**Solution: the share of Fe replaced by Co needed for a given distance to the site's neighbours of Fe (fcc)**

At which share of Fe replaced by Co does the distance to the site's neighbours of Fe (fcc) reach 2.562 Å, within 0.001 Å? Calculations with r2SCAN in VASP answer this. Calculations can only be carried out at the following settings: 0, 3.7, 6.25 and 12.5 %.

A first run is made at 3.7 %, and it gives 2.569 Å.

This is too high, and a single run does not show which way to go, so a second run is made at 12.5 %. It gives 2.562 Å.

This meets the target of 2.562 Å within the tolerance, and the search ends.